The question addressed here is which of 11 films that contain yttrium has a density of states near the Fermi level of 2.158 states/eV per atom, within 0.060 states/eV per atom. The density of states near the Fermi level is calculated with PBE in Quantum ESPRESSO for one candidate at a time.

For each of the candidates, the mean nearest-neighbour distance is known from previous calculations, as summarised in the table that follows.

| candidate | crystal structure | film | mean nearest-neighbour distance (Å) |
|---|---|---|---|
| Y3Ga4Si2(11-20) | – | 13 Å, Si at the surface | 2.6724 |
| YNbSi4(010) | Amm2 | 7.3 Å | 2.5505 |
| YCd2(11-20) | P6/mmm | 5.0 Å | 3.1375 |
| YO(001) | rock salt | 14.5 Å | 2.3530 |
| BaYAs(100) | I4/mmm | 4.5 Å | 3.0276 |
| YAgPb(10-10) | P-62m | 19.6 Å | 2.9984 |
| YS(001) | rock salt | 11.1 Å | 2.7338 |
| Y3AgAu(100) | – | 8 Å, Au at the surface | 2.9767 |
| Y2ClF(11-20) | R3m | 3.7 Å | 2.4196 |
| LaY(11-20) | R3m | 5.5 Å | 3.4855 |
| NaYBi(100) | I4/mmm | 9.0 Å | 3.1741 |

For films that contain yttrium, earlier results indicate that a larger mean nearest-neighbour distance mostly comes with a higher density of states near the Fermi level. This relation is used to direct the search.

1. The first candidate is YCd2(11-20), and its density of states near the Fermi level is calculated to be 1.233 states/eV per atom.
2. Because the value is below the target, LaY(11-20) is tried next, since its mean nearest-neighbour distance of 3.4855 Å is larger. It returns 2.135 states/eV per atom.

This crystal is therefore the one that was sought, and the search ends here.